To find which of 12 crystals of space group Cm that contain phosphorus has a Young's modulus of 41 GPa within 2 GPa, candidates are calculated one at a time with SevenNet-0 in SevenNet. Earlier calculations provide the volume per atom for all candidates, shown in the table.

```
candidate      volume per atom (Å³)
Al3Ga2As2P3                  21.814
Al4AsP3                      21.458
In6SbAs4P                    30.072
AlGaInP3                     22.500
Ga3InSb2P2                   26.409
NbAsP                        17.640
Al2In3As2P3                  24.982
In4AsP3                      27.026
Ga4AsP3                      21.503
Al2Ga4As3P3                  22.202
Al5Ga3SbP7                   21.722
Be4SiGe3As4P4                18.661
```

Among crystals of space group Cm that contain phosphorus, a larger volume per atom has mostly gone with a lower Young's modulus in earlier results, and the search uses this as a guide.

The search starts with NbAsP, whose Young's modulus comes out as 98 GPa. That is too high, so a crystal with a larger volume per atom comes next: In6SbAs4P, whose volume per atom is 30.072 Å³. It gives 41 GPa. This crystal is the one that was looked for, so the search ends after two runs.